To find which of 10 crystals of three elements reaches a Debye temperature of 224.7 K within 20.0 K, candidates are calculated in turn with r2SCAN in the unnamed code.

For each candidate, the mean nearest-neighbour distance has been computed before. The following table lists these values.

| candidate | mean nearest-neighbour distance (Å) |
|---|---|
| ZrMoN (P3m1) | 2.17 |
| SrNiBr6 (R-3m) | 2.50 |
| WMoC (R3m) | 2.12 |
| Mg2TeSe (R3m) | 2.63 |
| SrCaTe2 (P4/mmm) | 3.28 |
| Ru2SiGe (P4/mmm) | 2.57 |
| Si9Ge2Sn (Fmm2) | 2.38 |
| Ti2AlB (P6_3/mmc) | 2.37 |
| AlCuO2 (P6_3/mmc) | 1.87 |
| Fe6Ge2C (P-62m) | 2.25 |

Among crystals of three elements, a larger mean nearest-neighbour distance has mostly gone together with a lower Debye temperature in earlier results, and the search uses this as a guide. The first candidate is Ru2SiGe, and its Debye temperature comes out as 457.5 K. As the result exceeds the target, we turn to a crystal with a larger mean nearest-neighbour distance, namely SrCaTe2 (3.28 Å), which yields 232.4 K. This crystal meets the requirement, and the search is complete after two runs.